### Films that contain aluminium: a search by ionisation energy

Our task is to find, among 13 films that contain aluminium, a crystal whose ionisation energy is 7.93 eV, within 0.10 eV. We use HSE06@PBE in GPAW and calculate one candidate after another. Keep in mind that the structures were first relaxed with r2SCAN, and only then were the values calculated with another method. Before we start, it helps to look at the band gap of each candidate. These values come from earlier calculations:

```
candidate,crystal structure,film,band gap (eV)
AlGa2Sb3(100),I-4m2,6.6 Å,0.646
NbAlO4(010),Pbcn,16.9 Å,4.661
Al2GaAs2P(010),Imm2,17.8 Å,1.685
Al4GeO8(001),C2/m,15.1 Å,3.945
Al4GaSb4As(010),Cm,4.3 Å,2.056
AlGaSbAs(11-20),P3m1,4.2 Å,2.243
AlAs(001),Pa-3,7.0 Å,2.373
Al2Ga2AsP3(010),Cm,3.9 Å,2.761
GaAlN2(010),Cm,4.7 Å,2.846
AlGa3As2P2(010),Cm,7.9 Å,1.837
AlGa2As3(100),Imm2,8.0 Å,1.755
MgAl2C2(10-11),P-3m1,5.2 Å,2.009
AlGaInAs3(11-20),P3m1,8.2 Å,1.783
```

To choose well, we use what earlier results show for films that contain aluminium, namely that a larger band gap mostly comes with a higher ionisation energy. The first candidate is Al2GaAs2P(010), which gives 5.66 eV. Since the result is too low, the next candidate should have a larger band gap. We take NbAlO4(010) (4.661 eV) and get 7.98 eV. So this is the crystal we were looking for, and the search stops here after two runs.